SrCaTi2O6 (P4mm): setting the band gap by biaxial strain in the (001) plane

Target: a band gap of 1.736 eV for SrCaTi2O6 (P4mm), within 0.006 eV. The setting varied is biaxial strain in the (001) plane, and each run uses PBEsol in VASP 6.6.1. Runs can be performed only at 0, +1.2, +2.4 and +3.6 %.

First run: 1.807 eV at 0 %. The search began at one end of the range, where the value came out too high. Moving to the only side left, +1.2 % gives 1.806 eV. Not yet far enough, so the search continues to +2.4 %, which gives 1.735 eV. That is close enough to 1.736 eV, and the search finishes here. Between the runs, exactly 1.736 eV corresponds to about +2.38 % by interpolation.